Finding a match for a given band gap in crystals of space group P-3m1 that contain oxygen

There are 11 crystals of space group P-3m1 that contain oxygen. We need one with a band gap of 2.71 eV within 0.20 eV. Each candidate is run separately with r2SCAN+rVV10 in VASP. Geometry relaxation was done with a different method, r2SCAN, before these calculations. The table lists the known mean atomic mass of each candidate.

\begin{tabular}{lr}
\hline
candidate & mean atomic mass (u) \\
\hline
GaInAg2O4 & 58 \\
Ba3MgNb2O9 & 51 \\
LaScAl2O6 & 33 \\
ScAl2GaO6 & 26 \\
Ca2SiO4 & 25 \\
GaTlAg2O4 & 69 \\
Hf2TiO6 & 56 \\
La2LuAl3O9 & 45 \\
Hf2NbO6 & 61 \\
ZrHf2O6 & 60 \\
Hf2SnO6 & 64 \\
\hline
\end{tabular}

Earlier results on crystals of space group P-3m1 that contain oxygen are used here. In that group, the band gap is mostly smaller where the mean atomic mass is higher.

The first run is on GaTlAg2O4. It gives 0.00 eV. Too low. Next is a crystal with a lower mean atomic mass: Ba3MgNb2O9, at 51 u. It gives 3.25 eV. Linear estimate from the last two results: mean atomic mass near 54 u. Closest remaining candidate: Hf2TiO6, at 56 u. Result: 2.21 eV. Summary after three runs: the wanted crystal should have a mean atomic mass from 51 u to 56 u. This estimate comes from the results and the search rule. No remaining candidate fits the interval. The best result was 2.21 eV, for Hf2TiO6.